Target: an electron affinity of 3.10 eV ± 0.08 eV, sought among 10 films that contain calcium. Each candidate is a separate PBE calculation in the unnamed code. Previous calculations supply the band gap of each candidate, shown in the table that follows.

| candidate | crystal structure | film | band gap (eV) |
|---|---|---|---|
| BaSr2CaO4(11-20) | – | 8 Å, Ca at the surface | 1.924 |
| Ca3Pb2Br10(001) | – | 11 Å, Pb at the surface | 3.072 |
| CaMgGe(110) | half-Heusler | 14.4 Å | 0.664 |
| Ca2MgZn3Sb4(10-11) | – | 14 Å, Mg at the surface | 0.468 |
| CaClF(11-20) | P6_3/mmc | 5.9 Å | 4.831 |
| Ca2Zn3CdSb4(10-11) | – | 14 Å, Cd at the surface | 0.396 |
| CaO(110) | rock salt | 10.2 Å | 2.220 |
| Sr2Ca3Br10(001) | – | 11 Å, Sr at the surface | 4.083 |
| CaZn2Sb2(10-11) | P-3m1 | 10.4 Å | 0.439 |
| SrCaTi2O6(100) | I-42m | 5.5 Å | 3.184 |

Earlier results for films that contain calcium show that those with a larger band gap mostly have a smaller electron affinity, and this guided the choice of candidates. Starting with CaZn2Sb2(10-11), the calculated electron affinity is 3.61 eV. Too high. Moving to a larger band gap, the search takes BaSr2CaO4(11-20), at 1.924 eV, which returns 1.47 eV. Taking the last two results as points on a straight line places the target at a band gap near 0.793 eV. With 0.664 eV, CaMgGe(110) is the nearest remaining candidate. It gives 2.99 eV. On a linear estimate the target corresponds to a band gap of about 0.573 eV. Among those left, Ca2MgZn3Sb4(10-11) lies closest with 0.468 eV. Its result is 3.02 eV. That matches 3.10 eV closely enough, so the search stops after four runs.